## Adjusting the biaxial strain in the (11-20) plane to reach a set density in Zr2HfCN2 (P3m1)

The biaxial strain in the (11-20) plane at which the density of Zr2HfCN2 (P3m1) attains 9.11 g/cm³, within 0.02 g/cm³, was located by means of PBE calculations in CP2K. Runs are available at -3, -2, -1 and 0 % and at no other settings.

We began at 0 %, which yielded 8.98 g/cm³. The current result was too low, and given that stretching a crystal usually lowers its density, the appropriate next setting was −2 %. This run returned 9.23 g/cm³.

A linear estimate based on the last two runs places the target near −1.0 %. We therefore calculated at −1 %, the closest available setting, and obtained 9.10 g/cm³. The result is within the tolerance, and no further runs were needed. In total the search took three runs.

For reference, the runs described above are summarised below in chronological order.

| strain (%) | density (g/cm³) |
|---|---|
| 0 | 8.98 |
| −2 | 9.23 |
| −1 | 9.10 |